The question here is at which thickness of a film with (100) faces the band gap of GaAlN2 (P-4m2) comes within 0.04 eV of 1.99 eV. I answered it with PBE calculations in VASP 6.6.1. For the structures I relied on a prior relaxation with r2SCAN. I can only run the calculation at the following settings: 4.7, 7.9, 11 and 14.1 Å.

I started at 7.9 Å, which gives 1.81 eV. The value is too low. With a single run the direction is not yet clear, so I tried 4.7 Å next, which gives 1.35 eV. Wrong direction. On the other side, at 11 Å, the result is 2.00 eV. That result lies close enough to the target of 1.99 eV, and the search stops after three runs.